This search concerned the strain along [0001] under uniaxial stress needed for TiSiC2 (P3m1) to reach a mean nearest-neighbour distance of 1.9193 Å, within 0.0005 Å. The mean nearest-neighbour distance was calculated with PBEsol, using VASP 6.6.1. Only the settings -2, -1, 0, +1 and +2 % were available for the runs.

At 0 %, the first run gave 1.9135 Å.

At this stage the result was too low. It is known that stretching a crystal usually moves its atoms apart, so the search moved to +2 %. There the value was 1.9191 Å. The search was therefore finished, having reached 1.9193 Å within the tolerance.